Runs with PBEsol in GPAW 26.7.0 are to find the biaxial strain in the (111) plane at which the maximum zone-centre phonon frequency without LO shift of BAs (zinc blende) is 690 cm⁻¹, within 2 cm⁻¹. Runs are possible only at -2.4, -1.2, 0, +1.2 and +2.4 %.

Run 1, at 0 %, gives 695 cm⁻¹. Above target, direction unknown. Second run at -2.4 %: 733 cm⁻¹. Wrong way. Going to the other side, at +1.2 %: 690 cm⁻¹. The target of 690 cm⁻¹ is met within tolerance, so the search stops here.